At which strain along [111] under uniaxial stress would the uniaxial stress of SrTiO3 (cubic perovskite) come to 6.98 GPa, within 0.70 GPa? We answered this with rigid-ion Morse runs in LAMMPS. Only the settings -2.4, -1.2, +1.2 and +2.4 % were accessible to the calculations.

The first run, at −1.2 %, gave −3.69 GPa. The value was too low. Since more stretching needs more tensile stress, the next run used +1.2 %, which gave 3.57 GPa. A straight line through the last two runs reached the target at about +2.3 %. The nearest available setting was +2.4 %, which gave 7.01 GPa. The value was within the tolerance, which ended the search.